Calculations with PET-OMat-S in UPET 0.3.1 are used to search 12 crystals that contain silicon. The target is a longitudinal speed of sound of 4.217 km/s, with a tolerance of 0.090 km/s. One candidate is calculated at a time. The volume per atom of each candidate is known from earlier calculations. The values are listed below.

| candidate | structure | volume per atom (Å³) |
|---|---|---|
| SiSnC2 | I-42d | 13.104 |
| ZrCoRuSi2 | I-4m2 | 14.718 |
| CaIn2Si2 | P4mm | 28.468 |
| Ti2WSiC4 | P3m1 | 12.538 |
| CoMoSiGe | Pmm2 | 13.315 |
| ZrMoSiC | R3m | 14.603 |
| ZnInSiN3 | Cc | 12.187 |
| Mo3Si4Ge2 | C2/m | 14.149 |
| VGaSiC | P3m1 | 15.072 |
| Si4Pb | R3m | 24.035 |
| ZrNi2PdSi4 | Pm | 14.376 |
| WMoSi2Ge2 | Cmmm | 14.473 |

We draw on earlier results for crystals that contain silicon. In these, a larger volume per atom usually comes with a lower longitudinal speed of sound. The search is guided accordingly.

The starting candidate is ZrNi2PdSi4. The value obtained is 5.772 km/s. Too high. We move to a larger volume per atom and select Si4Pb, with 24.035 Å³. There the value is 4.951 km/s. This is too high. The next candidate should have a larger volume per atom. We take CaIn2Si2, with a volume per atom of 28.468 Å³. It gives 4.203 km/s. The search is complete after three runs. This is the crystal sought.